Using r2SCAN in the unnamed code, we search for the biaxial strain in the (10-10) plane that brings the minimum direct gap of ScInO3 (R3c) to 3.540 eV, accepting any result within 0.006 eV. We can run the calculation at -1, -0.5, 0, +0.5 and +1 %, but not at settings between these values.

A first run at 0 % yields 3.509 eV. Too low, and with one run we do not know in which direction to change the setting. The second run, at +0.5 %, gives 3.475 eV. From a linear estimate through the last two points, the target lies near −0.46 %. We ran the closest available setting, −0.5 %, and obtained 3.538 eV. This result is inside the tolerance, so the search is complete.